The task is to find a crystal with an effective electron mass of 0.570 mₑ, within 0.100 mₑ, among 9 crystals that contain aluminium. Calculations run one by one with RPBE in SIESTA 5.4.2. Known minimum direct gaps from earlier calculations, listed by candidate:

| candidate | minimum direct gap (eV) |
|---|---|
| Al2SbAs (P-4m2) | 0.802 |
| ScAlO3 (R3c) | 4.726 |
| ScAlGaN3 (Imm2) | 2.016 |
| Al3SbAs2 (P3m1) | 0.647 |
| ZnAl4CdO8 (F-43m) | 3.112 |
| ScAlCu2O4 (P-3m1) | 2.159 |
| YAlGaN3 (Imm2) | 1.244 |
| Al6InSb7 (R3m) | 0.660 |
| Sc3AlO6 (R3) | 4.385 |

The search relies on earlier results for crystals that contain aluminium. In these, the effective electron mass is mostly larger where the minimum direct gap is larger.

Al2SbAs is calculated first. It gives 0.110 mₑ.

The value is too low, so the search moves to a larger minimum direct gap. YAlGaN3 has 1.244 eV, and its result is 0.165 mₑ.

By a straight line through the last two points, the target lies at a minimum direct gap of about 4.499 eV. The next pick is Sc3AlO6 (4.385 eV), which gives 2.646 mₑ.

Linear estimate from the last two results: minimum direct gap of about 1.757 eV. Nearest remaining candidate: ScAlGaN3, 2.016 eV. Result: 0.510 mₑ.

The target was 0.570 mₑ. This crystal meets it. No further candidates are needed.